# Finding the pressure that gives TaGeSnC (P3m1) the wanted mean nearest-neighbour distance

At what pressure does TaGeSnC (P3m1) reach a mean nearest-neighbour distance of 2.2854 Å, within 0.0020 Å? To find out, I run calculations with PBEsol in GPAW. The setup allows runs at 0, 2, 4 and 6 GPa, with no settings in between or beyond these.

The run at 0 GPa comes out at 2.3000 Å.

The value so far is too high. Since pressure usually brings the atoms closer together, the next run moves to 2 GPa, which gives 2.2860 Å.

That is close enough to the target of 2.2854 Å, and the search stops after two runs.